# Finding the strain along [100] under uniaxial stress at which Zn5Ni4Pt (C2/m) reaches a target transverse strain

At which strain along [100] under uniaxial stress does the transverse strain of Zn5Ni4Pt (C2/m) reach 1.2 %, within 0.1 %? This question is answered by calculations with PBEsol in VASP. Only the settings -3, -1.5, +1.5 and +3 % can be used in the calculations.

The first run, at -1.5 %, gives 0.6 %. It is known that a crystal that is stretched in one direction usually shrinks across it. With the present value too low, the search therefore continues with -3 %, and the result is 1.3 %. This agrees with the target of 1.2 % within the tolerance, which concludes the search after two runs. Exactly 1.2 % would be expected at about -2.79 %, by interpolation between the runs.